# SnTeO4 (Cmmm): steering its mean nearest-neighbour distance with the pressure

The task is to find the pressure at which SnTeO4 (Cmmm) has a mean nearest-neighbour distance of 2.1037 Å, within 0.0030 Å. Calculations with SevenNet-0, run in SevenNet, provide the answer. The available runs cover 0, 5, 10 and 15 GPa and nothing in between.

Starting from 0 GPa, the calculation gives 2.1274 Å. So far the result is too high, and pressure usually brings the atoms closer together. That points the search toward 5 GPa, where the value becomes 2.1051 Å. The value meets the target of 2.1037 Å within the tolerance. The search is complete after two runs.